Finding the biaxial strain in the (0001) plane that gives Zr2Hf2C3N (R-3m) the strain normal to the plane we want

The question here is simple: which biaxial strain in the (0001) plane gives Zr2Hf2C3N (R-3m) a strain normal to the plane of 0.707 %, to within 0.100 %? We answer it step by step with PET-OMat-S calculations in UPET 0.3.1. You cannot pick any setting you like, though. A run can be carried out at -2.4, -1.2, +1.2 and +2.4 % only.

We begin at +2.4 %, which gives -1.334 %. At the moment the value is too low. It helps to recall that a crystal that is stretched in a plane usually gets thinner across it. Following this, we choose +1.2 %, and the result is -0.685 %. The last two runs define a straight line, which crosses the target near -1.4 %. The closest setting on offer is -1.2 %. It gives 0.727 %. This is near enough to 0.707 %, so we stop after three runs.